# Identification of a crystal with a specified minimum direct gap among crystals of three elements

Among 11 crystals of three elements, a crystal with a minimum direct gap of 2.36 eV ± 0.10 eV is sought. Candidates are calculated one after another using Elk 10.4.9 at the WC level. All structures were relaxed beforehand with PBEsol, and these geometries were kept for the present calculations. The candidates and their previously known mean atomic masses are as follows.

| candidate | structure | mean atomic mass (u) |
|---|---|---|
| MgAl2C2 | P-3m1 | 20.5 |
| Ag2PtF6 | P-3m1 | 58.3 |
| Li3NbS4 | P-43m | 30.2 |
| MgCdSe2 | P3m1 | 73.7 |
| AlIn2P3 | P3m1 | 58.3 |
| HfNiPb | half-Heusler | 148.1 |
| Mg3NF3 | Pm-3m | 20.6 |
| TiPtSi | half-Heusler | 90.3 |
| K2AgBr3 | P-3m1 | 71.0 |
| KZnSb | P-6m2 | 75.4 |
| GaInN2 | P-4m2 | 53.1 |

Among crystals of three elements, a higher mean atomic mass has mostly been found together with a smaller minimum direct gap in earlier results, and the search is guided accordingly. A first calculation for TiPtSi gave a minimum direct gap of 1.73 eV. Being below the target, the result points to a lower mean atomic mass. For K2AgBr3 (mean atomic mass 71.0 u), the calculation gave 2.39 eV. The result lies within the tolerance, and the crystal is taken as the one that was looked for.